Search over biaxial strain in the (0001) plane for a given density of GeSn (R3m)

For GeSn (R3m), we look for the biaxial strain in the (0001) plane at which the density equals 5.522 g/cm³ within a tolerance of 0.010 g/cm³. The answer is found by running GFN1-xTB calculations in tblite at several settings. Runs can be carried out at -1.6, -0.8, 0, +0.8 and +1.6 % and at no other settings.

The initial run is made at 0 % and gives 5.573 g/cm³. The value so far was too high, and since stretching a crystal usually lowers its density, the search moved to +0.8 %, which gave 5.522 g/cm³. This meets the target of 5.522 g/cm³ within the tolerance, and the search stopped after two runs in total.